Searching among crystals of space group P-3m1 for a crystal with a given longitudinal speed of sound

I want to find, among 13 crystals of space group P-3m1, one with a longitudinal speed of sound of 5.2 km/s within 0.1 km/s. Each candidate is calculated separately with CHGNet 0.3.0 in the chgnet package.

For every candidate the mean atomic mass is known beforehand:

```json
[
  {"candidate": "Tl2SnF6", "mean atomic mass (u)": 71.3},
  {"candidate": "CsScMo2O8", "mean atomic mass (u)": 41.5},
  {"candidate": "Sr2MnPbO6", "mean atomic mass (u)": 53.3},
  {"candidate": "Cs3ScV2O8", "mean atomic mass (u)": 48.1},
  {"candidate": "Cs2SnF6", "mean atomic mass (u)": 55.4},
  {"candidate": "Li2SnO2", "mean atomic mass (u)": 32.9},
  {"candidate": "Mg2NbO3", "mean atomic mass (u)": 31.6},
  {"candidate": "CsK2ScV2O8", "mean atomic mass (u)": 34.7},
  {"candidate": "BaCd2Sb2", "mean atomic mass (u)": 121.1},
  {"candidate": "MgBe2P2", "mean atomic mass (u)": 20.9},
  {"candidate": "LiCrS2", "mean atomic mass (u)": 30.8},
  {"candidate": "Pb3Te2Se", "mean atomic mass (u)": 159.3},
  {"candidate": "BaCd2As2", "mean atomic mass (u)": 102.4}
]
```

In earlier results for crystals of space group P-3m1, the longitudinal speed of sound is mostly lower when the mean atomic mass is higher. This tells me which candidate to try.

My first choice is BaCd2Sb2, which gives 1.6 km/s. The result is below the target. Next I try LiCrS2, whose mean atomic mass is lower (30.8 u), and obtain 5.4 km/s. A straight line through the last two results puts the target at a mean atomic mass of about 35.6 u. Of the crystals left, CsK2ScV2O8 comes nearest (34.7 u), and it gives 4.7 km/s. Since that falls short, I pick Mg2NbO3, with the lower mean atomic mass of 31.6 u. Its result is 7.0 km/s. The result is above the target. Next I try Li2SnO2, whose mean atomic mass is higher (32.9 u), and obtain 5.2 km/s. This crystal is the answer, and I need no further candidates.